## Selecting crystals that contain nitrogen by band gap

Which of 9 crystals that contain nitrogen has a band gap of 3.6 eV, within 0.1 eV? The band gap is calculated with MS2 in GPAW, one candidate at a time. Before the property calculations, each structure was relaxed with r2SCAN. The following table gives the known mean atomic mass of every candidate.

| candidate | mean atomic mass (u) |
|---|---|
| Ti2N2O (I4/mmm) | 27.95 |
| ScGa2InN4 (P4mm) | 44.41 |
| Ba2VSbN4 (P4mm) | 62.92 |
| Ge3N4 (P6_3/m) | 39.13 |
| NaNbN2 (R-3m) | 35.98 |
| AlGa4InN6 (P3m1) | 42.06 |
| AlBN2 (R3m) | 16.45 |
| Y2AlIn3N6 (Amm2) | 52.77 |
| In6Sb2P3N (P3m1) | 86.61 |

Within crystals that contain nitrogen, earlier results link a higher mean atomic mass to a smaller band gap in most cases. Candidates are chosen with this in mind.

We start with NaNbN2: 1.3 eV. The result falls short of the target. Moving to a lower mean atomic mass, we take AlBN2 (16.45 u), which gives 3.6 eV. This is the crystal the search was looking for.